Target: a mean nearest-neighbour distance of 2.3260 Å for AlAgS2 (I-42d), within 0.0010 Å. Parameter: biaxial strain in the (100) plane. Method: r2SCAN in VASP. Runs are limited to -2, -1, 0, +1 and +2 %.

At 0 %, the calculated value is 2.3331 Å. Stretching a crystal usually moves its atoms apart, and the value so far is too high. The next run accordingly uses -1 % and yields 2.3279 Å. Direction correct, step insufficient. The next run at -2 % gives 2.3230 Å. No setting satisfies the tolerance. The neighbouring settings -2 % and -1 % bracket the target of 2.3260 Å, and of these -1 % comes closest, with 2.3279 Å. Interpolating linearly between them places 2.3260 Å at about -1.4 %.

All runs are summarised below in the order of execution.

```
strain (%)  mean nearest-neighbour distance (Å)
0                                        2.3331
-1                                       2.3279
-2                                       2.3230
```